Among 13 crystals of space group Amm2, one with a band gap of 1.249 eV, within 0.090 eV, was sought. Candidates were calculated one after another with HSE06 in VASP 6.6.1. The calculations used structures relaxed beforehand with r2SCAN. Each candidate's mean atomic mass was available in advance and is tabulated here.

| candidate | mean atomic mass (u) |
|---|---|
| HfPbO3 | 86.74 |
| AlGa2InAs4 | 72.62 |
| Rb6SbPTe8 | 105.40 |
| Al4SbAs3 | 56.81 |
| AlIn3Sb2P2 | 84.61 |
| Sc3Al2BN6 | 23.64 |
| AlAgTe2 | 97.51 |
| Li6SbPTe8 | 75.95 |
| Al2GaInP4 | 45.30 |
| Na6SbPTe8 | 81.97 |
| K6SbPTe8 | 88.01 |
| AlGaIn2AsP3 | 61.77 |
| Ag2HgSnTe4 | 130.68 |

Earlier results for crystals of space group Amm2 showed that those with a higher mean atomic mass mostly had a smaller band gap. This trend guided the choice of candidates. For K6SbPTe8, the first candidate, the result was 1.051 eV. Too low. A lower mean atomic mass was sought, and Na6SbPTe8, at 81.97 u, gave 0.439 eV. With Na6SbPTe8 the result moved away from the target, contrary to the rule of thumb. More than the mean atomic mass was involved, so the search went on. Since the value fell short of the target, AlGaIn2AsP3 was chosen for its lower mean atomic mass of 61.77 u. Its result was 1.587 eV. A straight line through the last two results put the target at a mean atomic mass of about 67.72 u. Of the remaining candidates, AlGa2InAs4 came nearest (72.62 u) and gave 1.197 eV. This was the crystal sought, and the search for 1.249 eV ended after four runs.